The question is at which pressure the minimum direct gap of CaCN2 (R-3m) comes to 4.307 eV to within 0.008 eV. It is answered by calculations with PBE in CP2K 2026.2. The available settings are limited to 0, 2, 4, 6 and 8 GPa, and each run uses one of these.

Starting at 8 GPa, the calculation yields 4.241 eV. Since the result at the extreme setting was already too low, the search continues on the one remaining side with 6 GPa, which gives 4.286 eV. Right direction, insufficient step. Next run at 4 GPa: 4.327 eV. At this point the search stops without success. The results for the adjacent settings 4 GPa and 6 GPa lie on either side of the target of 4.307 eV, but neither is within the tolerance. Setting 4 GPa is the closer, with 4.327 eV. Drawing a straight line between the two results gives about 5.0 GPa for the target.